Among 9 crystals that contain lanthanum, one with a formation energy of −3.34 eV/atom within 0.10 eV/atom is the goal. We compute the formation energy candidate by candidate with vdW-DF-C09 in SIESTA. The following table reports the mean nearest-neighbour distance of each candidate as known from earlier calculations.

```
candidate	structure	mean nearest-neighbour distance (Å)
LaLuAl2O6	R3	1.981
LaScO3	P-6m2	2.215
LaAl2Ge2	P-3m1	2.679
La2Al4Ag3Au3	Amm2	2.778
La2Al4Ni3Ag3	Amm2	2.631
LaCoNiGe2	P4/mmm	2.531
LiLa	CsCl type	3.300
LaAg	CsCl type	3.221
LaBiO3	R3c	2.355
```

The search draws on a trend among crystals that contain lanthanum: in earlier results, those with a larger mean nearest-neighbour distance mostly show a higher formation energy.

The search starts with LaAl2Ge2, whose formation energy comes out at −0.50 eV/atom. The value lies above the target, and LaLuAl2O6, with a smaller mean nearest-neighbour distance of 1.981 Å, comes next. The calculation yields −3.58 eV/atom. That is too low, so the next candidate has a larger mean nearest-neighbour distance: LaScO3, at 2.215 Å. It gives −3.40 eV/atom. The search therefore ends with this crystal, after three runs.